To find a crystal among 8 sheets that contain bromine with an electron affinity of 5.523 eV (within 0.030 eV), candidates were calculated one after another at the LDA level using GPAW. Prior to these calculations, all structures were relaxed with r2SCAN+D3(BJ). From earlier calculations, the band gap is available for all candidates. These values are listed below.

```
candidate          form  band gap (eV)
AuBr           2 layers           1.59
InBr3          2 layers           2.59
Mg4I5Br3   single layer           3.82
BiBr3      single layer           2.86
ZrPbBr6        3 layers           2.57
CdGeBr6        2 layers           1.31
NbS2Br2    single layer           1.64
Cd3Br4Cl2  single layer           3.44
```

Since earlier results for sheets that contain bromine show that a larger band gap mostly goes with a smaller electron affinity, the candidates are chosen with this in mind. The first candidate is ZrPbBr6, with a calculated electron affinity of 4.537 eV. Since the result falls short of the target, we moved to a smaller band gap and calculated CdGeBr6 (1.31 eV), obtaining 5.511 eV. With this result, the search has found the crystal it was looking for, after two runs.